For TiN (rock salt), we search for the share of N replaced by O that brings the lattice parameter a to 4.251 Å, accepting any result within 0.001 Å. All runs use SevenNet-l3i5 in SevenNet. Runs are available at 0, 6.25, 12.5 and 25 % and at no other settings.

The first run, at 12.5 %, gives 4.260 Å. The result is higher than wanted. Which way to move is not yet known from one run, so the next calculation is at 6.25 %. It gives 4.256 Å. The last step went the right way but not far enough, so the next run is at 0 %, further on. It gives 4.251 Å. The result is close enough to the target of 4.251 Å, and no further runs are needed.